# Screening crystals of four elements for a wanted effective hole mass

We want to find, among 12 crystals of four elements, one with an effective hole mass of 1.460 mₑ (within 0.100 mₑ). Each candidate is calculated in turn using PBE+D3(BJ) in GPAW 26.7.0. All structures used here come from an earlier relaxation with PBE.

The band gap values below come from earlier calculations, one for each candidate.

| candidate | band gap (eV) |
|---|---|
| GaInBi2O6 (R3) | 2.97 |
| NaBiP2Se6 (P2_1) | 1.69 |
| LiAgI2O6 (P3) | 1.99 |
| Cd2SeSO8 (Amm2) | 2.11 |
| AlGa5SbP5 (Cm) | 0.33 |
| AlGa5As3P3 (Pm) | 1.00 |
| Si2GeSnO8 (Pm) | 1.79 |
| CdGe2SnO7 (C2) | 1.70 |
| LiCdPO4 (I-4) | 3.15 |
| AlGaInP3 (Imm2) | 1.41 |
| AlGa3AsP3 (Cm) | 1.35 |
| AlGaIn2S6 (R3) | 0.66 |

For crystals of four elements, earlier results show that those with a larger band gap mostly have a larger effective hole mass. That helps decide which candidate to try next. I started with AlGa5As3P3, whose effective hole mass comes out as 0.164 mₑ. That falls short, so the next candidate is LiAgI2O6, with a larger band gap of 1.99 eV. Its result is 1.755 mₑ. Fitting a straight line to the last two results suggests a band gap of about 1.81 eV. Among the remaining candidates, Si2GeSnO8 (1.79 eV) is nearest, and it gives 1.455 mₑ. With this result the crystal counts as a match for 1.460 mₑ, and no further candidates need to be checked.